For Cd5Se2S3 (R3m), the biaxial strain in the (11-20) plane is changed until the mean nearest-neighbour distance comes to 2.5610 Å, within 0.0006 Å. Method: PET-MAD-S 1.6. Program: UPET. Runs are available only at -1.5, -1, -0.5 and 0 %.

The search starts at 0 %. The result is 2.5655 Å.

The value so far is too high. Since stretching a crystal usually moves its atoms apart, the next setting is −0.5 %. It gives 2.5610 Å.

2.5610 Å at −0.5 % is close enough to 2.5610 Å. The search ends after two runs.